Progress on a search of crystals that contain tin by net spin moment per atom

This search covers 11 crystals that contain tin. The aim is a net spin moment per atom of 0.52 μB, with a tolerance of 0.04 μB, and the net spin moment per atom is computed with LDA in GPAW 26.7.0 for one candidate at a time. For each candidate, the mean nearest-neighbour distance is known from previous calculations, as listed below.

```
candidate   structure  mean nearest-neighbour distance (Å)
Cu2GeSnO6          R3                                1.940
MnRu2Sn       Heusler                                2.639
Mn2Co4SnSb       R-3m                                2.518
FeIr2Sn       Heusler                                2.664
VSn4SeS9         P3m1                                2.518
MnAu2Sn       Heusler                                2.828
MnGaSn         P4/nmm                                2.575
Co3Au3Sn2         R3m                                2.553
MnNi6Sn        P4/mmm                                2.452
AlFe2Sn       Heusler                                2.538
TiCo2Sn       Heusler                                2.571
```

We let earlier results guide the search. For crystals that contain tin, those with a larger mean nearest-neighbour distance have mostly shown a larger net spin moment per atom. For the first candidate, TiCo2Sn, the result is 0.42 μB. Too low. We therefore moved to a larger mean nearest-neighbour distance and took MnRu2Sn, with 2.639 Å. It yields 0.77 μB. A linear estimate from the two most recent results gives a mean nearest-neighbour distance of about 2.590 Å. The nearest remaining crystal is MnGaSn, with 2.575 Å, and it gives 0.53 μB. The result lies close enough to 0.52 μB, which makes this crystal the one we wanted. The search ended after three runs.